TiS2 (P-3m1): biaxial strain in the (0001) plane required for a target volume per atom

Calculations with LDA in CP2K serve to find the biaxial strain in the (0001) plane at which the volume per atom of TiS2 (P-3m1) equals 17.915 Å³ within 0.050 Å³. Calculations are available only at 0, +1, +2 and +3 %.

The first run, at +1 %, gives 17.529 Å³.

The value so far is too low. Since stretching a crystal usually gives it more volume, the next setting is +2 %, which gives 17.800 Å³.

Since the last step fell short in the right direction, the next run goes on to +3 % and gives 18.072 Å³.

Neither +2 % nor +3 %, adjacent among the available settings, gives a result within the tolerance, although the target of 17.915 Å³ lies between them. The better of the two is +2 %, with 17.800 Å³. A straight line through both results meets the target at roughly +2.4 %.